Finding the pressure at which CoSi2 (fluorite) reaches a target electron mean free path at 300 K

To find the pressure that gives CoSi2 (fluorite) an electron mean free path at 300 K of 10.77 nm (within 0.10 nm), I ran a series of PBEsol calculations in the unnamed code. The set of settings is fixed at 0, 5, 10, 15 and 20 GPa, and runs outside that set are not possible.

I started at 10 GPa, which gives 12.23 nm.
Too high so far. To see which way the value moves, a second run at 5 GPa is needed, and it gives 11.56 nm.
Fitting a straight line to the last two runs gives roughly -0.9 GPa. Taking the nearest available setting, 0 GPa, the result is 10.82 nm.
This result is close enough to 10.77 nm, and the search ends after three runs.